### Which shear strain ε_xy gives Li2S (antifluorite) the wanted minimum direct gap

Goal: a minimum direct gap of 4.13 eV for Li2S (antifluorite), within 0.01 eV, by choice of shear strain ε_xy. The runs are done with PBE in the unnamed plane-wave code. The choice of settings is limited to 0, +0.29, +0.57, +0.86, +1.14, +1.43, +1.71 and +2 %.

The first run, at 0 %, gives 4.25 eV. The first result, taken at an end of the range, was too high. This leaves only one direction open. Running with +0.29 % gives 4.24 eV. The last step went the right way but not far enough. The next run, at +0.57 %, gives 4.22 eV.

Fitting a straight line to the last two results puts the target near +1.83 %. The run at +1.71 %, the nearest setting, gives 4.16 eV. From the last two runs, a linear estimate gives roughly +2.28 %. The nearest setting is +2 %, with a result of 4.14 eV. This meets the target of 4.13 eV within the tolerance, and the search stops.